**Searching sheets that contain oxygen for a target minimum direct gap**

This search looks for a minimum direct gap of 2.69 eV, within 0.08 eV, among 13 sheets that contain oxygen, calculating one candidate at a time with PBE in GPAW. For each candidate, the mean nearest-neighbour distance from earlier calculations is as follows:

| candidate | mean nearest-neighbour distance (Å) |
|---|---|
| GeSnO4 | 1.9804 |
| SrSnO2 | 2.3438 |
| Bi2Te2O | 2.8245 |
| GeO2 | 1.8030 |
| HfO2 | 2.1153 |
| Ge3SnO4 | 1.9743 |
| ZrSnO4 | 2.1097 |
| GeSn3O4 | 2.1591 |
| V2Sn3O8 | 1.8233 |
| Sr3SnO4 | 2.3156 |
| SnO2 | 2.1146 |
| LiBrO4 | 1.7336 |
| Mg2SnSe6O | 2.3996 |

Earlier results for sheets that contain oxygen show that a larger mean nearest-neighbour distance mostly goes with a smaller minimum direct gap. This guides the choice.

The first run, on GeSnO4, yields 2.98 eV. The value exceeds the target, which points to a larger mean nearest-neighbour distance. SnO2, with 2.1146 Å, gives 3.24 eV. The result for SnO2 moved away from the target, against the rule of thumb, so the mean nearest-neighbour distance is not all that counts. The search goes on. A larger mean nearest-neighbour distance should lower the result, so Sr3SnO4 (2.3156 Å) follows and gives 2.04 eV. Linear estimate: a mean nearest-neighbour distance of about 2.2067 Å. Nearest remaining candidate: GeSn3O4, at 2.1591 Å, giving 2.70 eV. This crystal is the one sought, and the search ends.